Among 9 crystals that contain silver, which reaches a band gap of 1.23 eV to within 0.06 eV? Unnamed-code calculations with r2SCAN+D3(BJ)+SOC, one candidate at a time, will tell. Previous calculations provide the mean nearest-neighbour distance for each candidate, shown in the table.

| candidate | structure | mean nearest-neighbour distance (Å) |
|---|---|---|
| Cs2InAgCl6 | Fm-3m | 2.779 |
| Al7Ag | Cmmm | 2.779 |
| Cs2InAgBr6 | Fm-3m | 2.941 |
| AgBr | rock salt | 2.869 |
| AgBr | CsCl type | 3.060 |
| AgBr | zinc blende | 2.684 |
| Cs2InAgF6 | Fm-3m | 2.338 |
| InAg6Sn | Pmm2 | 2.892 |
| Cs2InAgI6 | Fm-3m | 3.189 |

Among crystals that contain silver, a larger mean nearest-neighbour distance has mostly gone with a smaller band gap in earlier results, and the search uses this.

We start with Cs2InAgI6 and obtain 0.00 eV.

Too low, so next comes a crystal with a smaller mean nearest-neighbour distance: AgBr (rock salt), at 2.869 Å. It gives 1.21 eV.

This crystal is the one sought, and the search ends here.